# Target shear modulus in elemental crystals: candidate search

Search among 11 elemental crystals for a shear modulus of 21.6 GPa, within 2.0 GPa. Method: r2SCAN+D3(BJ) in VASP, one candidate per run.

Previously calculated volumes per atom of the candidates are as follows.

| candidate | structure | volume per atom (Å³) |
|---|---|---|
| Ag | fcc | 16.89 |
| Be | hcp | 7.70 |
| Al | fcc | 15.58 |
| Te | P3_121 | 34.19 |
| Se | P3_121 | 27.01 |
| Au | fcc | 17.26 |
| Al | hcp | 15.67 |
| K | bcc | 74.14 |
| Al | P6_3/mmc | 15.64 |
| As | R-3m | 21.59 |
| Se | R-3 | 27.28 |

The choice relies on earlier results for elemental crystals: where the volume per atom is larger, the shear modulus is mostly lower.

The first candidate is Be, with a shear modulus of 174.3 GPa.

A candidate with a larger volume per atom should bring the value down. The next one is K, whose volume per atom is 74.14 Å³, and it gives 1.4 GPa.

Below target. Te, whose volume per atom is smaller at 34.19 Å³, gives 15.9 GPa.

From a straight line through the last two points, the target corresponds to a volume per atom of about 18.49 Å³. Au, at 17.26 Å³, comes nearest among those left and yields 21.9 GPa.

With a target of 21.6 GPa, this crystal meets the criterion, and no further crystals are needed.